The question is at what biaxial strain in the (100) plane the band gap of WMoSeS3 (Cm) reaches 1.294 eV, to within 0.020 eV. It is answered by calculations with HSE06@PBE in GPAW. These runs used structures relaxed previously with r2SCAN+D3(BJ). Worth bearing in mind that runs are limited to -0.75, 0, +0.75 and +1.5 %.

We begin at 0 %, which gives 1.325 eV.

The value is above the target. With only one point the direction is unknown, so we try +0.75 %, which gives 1.246 eV. Search ends without a match. The target of 1.294 eV falls between the results for 0 % and +0.75 %, adjacent settings, and both miss by more than the tolerance. Best available: 0 %, giving 1.325 eV. Linear interpolation puts the target at roughly +0.29 %.